**Mean nearest-neighbour distance of K2AgSbCl6 (Fm-3m) as a function of pressure**

The search described here concerns the pressure at which the mean nearest-neighbour distance of K2AgSbCl6 (Fm-3m) attains 2.769 Å, allowing a deviation of 0.005 Å. It relies on calculations with PBEsol, run in VASP. Calculations can be performed only at the following settings: 0, 1, 2 and 4 GPa.

A first calculation is carried out at 1 GPa and returns 2.799 Å.

It is known that pressure usually brings the atoms closer together. As the value at this stage is too high, the search proceeds to 2 GPa, which gives 2.772 Å. The value falls within the accepted tolerance, which brings the search to an end after two runs.